For Tl3AsS3 (R3m), the minimum direct gap is to be brought to 0.44 eV, within 0.01 eV, by varying the pressure. Calculations with PBEsol in Quantum ESPRESSO supply the values. Calculations are available only at 0, 0.5, 1 and 1.5 GPa.

Run one is made at 0.5 GPa and gives 0.58 eV. The result lies above the target. To learn which way to move, a second run is made at 0 GPa. It gives 0.67 eV.

A straight line through the last two runs reaches the target at about 1.28 GPa. The nearest available setting is 1.5 GPa, which gives 0.44 eV. The target was 0.44 eV. This result is within the tolerance, so no further run is needed.